For In2SeS (P3m1), we search for the number of layers that gives a band gap of 1.290 eV within 0.040 eV, calculating each setting with revPBE+D3(BJ) in GPAW. The crystal structures had been relaxed with PBE+D3(BJ) before these calculations. Keep in mind that calculations are available only at 1, 2, 3 and 4 layers, so the answer has to be one of these settings.

Starting at 4 layers, we find 0.909 eV.

A value that is too low at an extreme setting leaves only one direction open. Accordingly, 3 layers was examined next, and it gave 1.019 eV.

The last step went the right way but not far enough, so we go further, to 1 layer. This gives 1.802 eV.

The results at 1 layer and 3 layers lie on either side of the target. A run at 2 layers, between the two, gives 1.305 eV.

This is within the tolerance, so the search stops here.